# Selecting a crystal from films with (100) faces by its ionisation energy

In this section I try to find which of 9 films with (100) faces has an ionisation energy of 5.7 eV to within 0.1 eV, calculating the ionisation energy of one candidate after another with PBE in GPAW.

Earlier calculations provide the band gap of all the candidates, and these values are collected in the following table.

```
candidate         crystal structure    film  band gap (eV)
Si2SnC3(100)                   Imm2   9.7 Å          0.332
Ag3BrCl2(100)                  Immm   6.0 Å          0.673
Ba4In2Te2S5(100)             P4/mbm   8.5 Å          2.037
Tl2CdSnTe4(100)               I-42m  13.0 Å          0.824
BaBrCl(100)                  P4/nmm   9.9 Å          4.696
CaZrO3(100)                    Pnma  11.6 Å          3.933
AlGa2Sb3(100)                 I-4m2   4.4 Å          1.020
Li2AgSb(100)                   Cmcm   8.1 Å          0.448
Al3As2N(100)                  I-4m2   7.5 Å          0.467
```

Among films with (100) faces, previous results suggest that when the band gap is larger, the ionisation energy is mostly higher too, so this relation was used to select candidates.

The first candidate is BaBrCl(100), whose ionisation energy comes out as 6.7 eV. Since the result is too high, I chose a crystal with a smaller band gap next, namely Ba4In2Te2S5(100) (2.037 eV), and it gives 4.9 eV. This is too low, so the next candidate should have a larger band gap: CaZrO3(100), with a band gap of 3.933 eV, which gives 6.1 eV. This brings the search to an end without a result. The computed values and the rule behind the search point to a band gap from 2.037 eV to 3.933 eV for the crystal we want, and the list of untried candidates contains nothing in that window. The closest we came was CaZrO3(100), at 6.1 eV.